Among 10 crystals that contain hafnium, the one with a longitudinal speed of sound of 6.992 km/s, within 0.080 km/s, was sought. The longitudinal speed of sound was calculated for one candidate at a time at the SevenNet-l3i5+D3(BJ) level with SevenNet.

The mean nearest-neighbour distance of each candidate, as known from earlier calculations, is listed in the following table.

```
candidate   structure  mean nearest-neighbour distance (Å)
HfO2           P2_1/c                                 2.08
ZrHfTiSnO8       C222                                 2.02
Hf2SiSnO8       I-4m2                                 1.85
Mg2HfTiO6          R3                                 1.97
BaLa2HfO6      P2_1/c                                 2.19
BaNaHfNbO6      F-43m                                 2.20
HfTiPb2O6       Fm-3m                                 2.16
Y2HfTiO7         Imma                                 2.06
Hf2SiGeO8       I-4m2                                 1.76
HfTi3Se8           P1                                 2.54
```

Candidates were selected with the help of earlier results for crystals that contain hafnium, which show that a larger mean nearest-neighbour distance mostly coincides with a lower longitudinal speed of sound.

The first candidate was BaLa2HfO6, for which a longitudinal speed of sound of 4.962 km/s was obtained. The value being below the target, the next candidate was Hf2SiGeO8, which has a smaller mean nearest-neighbour distance (1.76 Å). It gave 6.929 km/s. This crystal matches the target of 6.992 km/s within the tolerance and was accordingly taken as the result of the search.